The density of Zn4Cd2Te3S3 (Cm) should reach 4.91 g/cm³, within 0.01 g/cm³. The biaxial strain in the (001) plane needed for this is found from MACE-MPA-0 calculations in MACE 0.3.16. Calculations are available only at the following settings: 0, +1, +2 and +3 %.

The run at +1 % comes first and gives 4.96 g/cm³. The result is too high, and because stretching a crystal usually lowers its density, the next setting is +2 %. It yields 4.91 g/cm³. The target of 4.91 g/cm³ is thus met within the tolerance, and the search stops here.